Here we have 14 crystals that contain lithium, and we want the one whose minimum direct gap is 5.25 eV, give or take 0.10 eV. The minimum direct gap of each candidate gets calculated with SCAN in VASP 6.6.1, one after the other. For the structures, we used ones already relaxed with PBEsol, a separate method from the one used here.

For every candidate, we already know the mean atomic mass, listed here:

```json
[
  {"candidate": "LiTaO3", "structure": "R3c", "mean atomic mass (u)": 47},
  {"candidate": "Li4TeO5", "structure": "P-1", "mean atomic mass (u)": 24},
  {"candidate": "LiZnPS4", "structure": "I-4", "mean atomic mass (u)": 33},
  {"candidate": "LiZnAgS2", "structure": "I-4m2", "mean atomic mass (u)": 49},
  {"candidate": "Li2AlGaO4", "structure": "P-3m1", "mean atomic mass (u)": 22},
  {"candidate": "SrLi2TaNbO7", "structure": "Cmmm", "mean atomic mass (u)": 41},
  {"candidate": "Li8SiO6", "structure": "P6_3cm", "mean atomic mass (u)": 12},
  {"candidate": "LiZnSb", "structure": "P6_3mc", "mean atomic mass (u)": 65},
  {"candidate": "LiBiTeSe", "structure": "Pmn2_1", "mean atomic mass (u)": 106},
  {"candidate": "RbLiSe", "structure": "P4/nmm", "mean atomic mass (u)": 57},
  {"candidate": "KLiTa2O6", "structure": "R32", "mean atomic mass (u)": 50},
  {"candidate": "Li2H2SeO5", "structure": "P2_1", "mean atomic mass (u)": 17},
  {"candidate": "SrLi4N2", "structure": "I4_1/amd", "mean atomic mass (u)": 20},
  {"candidate": "LiBeAs", "structure": "P4/nmm", "mean atomic mass (u)": 30}
]
```

Earlier results for crystals that contain lithium show that those with a higher mean atomic mass mostly have a smaller minimum direct gap, so we use that to choose. We start with LiZnSb, whose minimum direct gap comes out as 0.40 eV. Below the target. Next is Li2H2SeO5, whose mean atomic mass is lower at 17 u, giving 4.67 eV. This undershoots. The search turns to Li8SiO6, whose mean atomic mass is lower at 12 u. The result is 5.21 eV. Here we have it: this crystal is the one we wanted.